The task is to find, among 14 crystals of space group P-3m1, a crystal whose volume per atom is 14.547 Å³, with a tolerance of 0.500 Å³. Each candidate is calculated in turn using PET-OMAD-S in UPET 0.3.1.

The mean atomic mass of each candidate is known already. The values are these:

| candidate | mean atomic mass (u) |
|---|---|
| Ru3Si2 | 71.88 |
| SrHg2As2 | 127.73 |
| Al3Ni2 | 39.67 |
| YNbBe2Ge2 | 57.52 |
| WMoSi2 | 83.99 |
| SiGe2 | 57.78 |
| Rb2PtC2 | 78.01 |
| La2SeO2 | 77.76 |
| Cs2RbI3 | 122.00 |
| Ba3MgNb2O9 | 51.07 |
| Al2Ru | 51.68 |
| SrAl2Si2 | 39.55 |
| YGa2InO6 | 43.92 |
| ScAlInN3 | 38.13 |

The choice is guided by earlier results for crystals of space group P-3m1, in which those with a higher mean atomic mass mostly have a larger volume per atom as well.

1. For the first candidate, YGa2InO6, the volume per atom comes out at 11.936 Å³.
2. Since the value falls short of the target, the next candidate should have a higher mean atomic mass. This is Al2Ru, at 51.68 u, which yields 14.626 Å³.

This crystal meets the requirement, and the search is complete.